Among 11 crystals that contain lead, one is wanted with a formation energy of -2.20 eV/atom, give or take 0.08 eV/atom. The formation energy comes from r2SCAN calculations in GPAW 26.7.0, run for one candidate at a time. Below is the mean atomic mass of each candidate, known beforehand.

```json
[
  {"candidate": "Ba2Sn3PbO9 (P4/mmm)", "mean atomic mass (u)": 65.47},
  {"candidate": "Cd4Pb2Se3S3 (P3m1)", "mean atomic mass (u)": 99.76},
  {"candidate": "NiWPb2O6 (I4/m)", "mean atomic mass (u)": 75.29},
  {"candidate": "TiNbPb2O6 (P4/mmm)", "mean atomic mass (u)": 65.12},
  {"candidate": "SnPbCl2F2 (P4mm)", "mean atomic mass (u)": 72.47},
  {"candidate": "Sc2PbB2O7 (R32)", "mean atomic mass (u)": 35.89},
  {"candidate": "Si2Ge2SnPb (Cm)", "mean atomic mass (u)": 87.89},
  {"candidate": "TiVPb2O6 (P4/mmm)", "mean atomic mass (u)": 60.92},
  {"candidate": "TiTaPb2O6 (P4/mmm)", "mean atomic mass (u)": 73.92},
  {"candidate": "Zr2HfPb3O9 (P3m1)", "mean atomic mass (u)": 75.10},
  {"candidate": "TiPbSe3 (P4mm)", "mean atomic mass (u)": 98.40}
]
```

In earlier results for crystals that contain lead, the ones with a higher mean atomic mass mostly had a higher formation energy as well. This serves as a guide for the search.

1. The search starts with Cd4Pb2Se3S3, which gives -0.65 eV/atom.
2. That is too high, so the next candidate has a lower mean atomic mass: SnPbCl2F2, with 72.47 u. It gives -1.88 eV/atom.
3. Drawing a straight line through the two latest results, the target should lie near a mean atomic mass of 65.37 u. The closest remaining candidate is Ba2Sn3PbO9 (65.47 u), which yields -2.15 eV/atom.

This is the crystal that was being looked for, so the search ends here.